The aim was a volume per atom of 24.11 Å³ for Si2Ge3Sn (Imm2), with a tolerance of 0.01 Å³, reached by varying the strain along [001] under uniaxial stress. All runs were done in SevenNet 0.13.0 at the SevenNet-0 level. Runs were available for -1, -0.5, 0, +0.5 and +1 %, and only for these.

Starting at 0 %, the calculation returned 24.08 Å³. The value so far was too low. Because stretching a crystal usually gives it more volume, the next run used +0.5 %, which gave 24.11 Å³. With this the target of 24.11 Å³ was met within the tolerance, and the search stopped.